We search for the biaxial strain in the (0001) plane that brings the volume per atom of W3MoS8 (P-6m2) to 17.608 Å³ ± 0.030 Å³, using PBE+D3(BJ) in VASP 6.6.1. Runs are restricted to 0, +0.75, +1.5 and +2.25 %, with no intermediate settings possible.

Starting from 0 % gives 17.375 Å³. The value so far is too low. Since stretching a crystal usually gives it more volume, the next run uses +0.75 %, which gives 17.594 Å³. This meets the target within the tolerance, which ends the search.